Target minimum direct gap 0.743 eV, tolerance 0.050 eV, among 8 crystals that contain gallium. Calculations one candidate at a time, WC in SIESTA.

Candidates and their formation energy from prior calculations:

| candidate | formation energy (eV/atom) |
|---|---|
| Zn2Al3GaO8 (R-3m) | -2.6319 |
| Y2GaN3 (I4/mmm) | -1.4117 |
| Ga4P3F3 (Cm) | -1.2612 |
| Y3GaN4 (R-3m) | -1.6043 |
| Ga3SbAsP (Imm2) | -0.2323 |
| GaIn3P4 (P-43m) | -0.2330 |
| Ga6AsP5 (C222) | -0.3816 |
| Ga5AsP4 (I-4m2) | -0.3793 |

For crystals that contain gallium, formation energy and minimum direct gap have mostly moved in opposite directions in earlier results: a higher formation energy, a smaller minimum direct gap. Candidates are picked accordingly.

1. Run 1: Y3GaN4. Result 1.325 eV.
2. The result is too high. The next candidate is Ga4P3F3, with a higher formation energy of -1.2612 eV/atom. It gives 1.878 eV.
3. Contrary to the expected trend, Ga4P3F3 ends up further from the target. The formation energy does not account for everything. A higher formation energy should lower the result. Candidate GaIn3P4 (-0.2330 eV/atom) gives 0.764 eV.

This crystal meets the target within tolerance, found after three runs. End of search.